# Searching crystals with the Heusler structure for a chosen heat capacity at 300 K

Our target is a heat capacity at 300 K of 25.05 J/(K·mol of atoms), with a tolerance of 0.08 J/(K·mol of atoms), somewhere among 10 crystals with the Heusler structure. We calculate the candidates one by one with PBEsol in VASP. The following table gives the mean nearest-neighbour distance for each candidate, as obtained in earlier calculations.

\begin{tabular}{lr}
\hline
candidate & mean nearest-neighbour distance (Å) \\
\hline
ScInAu2 & 2.90 \\
LiAlAg2 & 2.70 \\
Al2NiCu & 2.52 \\
VGaNi2 & 2.48 \\
MgAlAg2 & 2.78 \\
LiGa2Pd & 2.63 \\
ScInAg2 & 2.89 \\
ScInCu2 & 2.74 \\
TiNbRu2 & 2.68 \\
LiAl2Rh & 2.59 \\
\hline
\end{tabular}

Earlier results for crystals with the Heusler structure show that those with a larger mean nearest-neighbour distance mostly have a higher heat capacity at 300 K. This guides which candidate to try next.

1. The search begins with ScInCu2, whose heat capacity at 300 K is 24.67 J/(K·mol of atoms).
2. Since the value is too low, we pick MgAlAg2, whose mean nearest-neighbour distance is larger at 2.78 Å. The calculation gives 24.64 J/(K·mol of atoms).
3. Here the rule of thumb fails: the result for MgAlAg2 lies further from the target. The mean nearest-neighbour distance is only part of the picture, and the search continues. Since the value is too low, we pick ScInAg2, whose mean nearest-neighbour distance is larger at 2.89 Å. The calculation gives 25.13 J/(K·mol of atoms).

Since this matches 25.05 J/(K·mol of atoms) within the tolerance, the search ends with this crystal.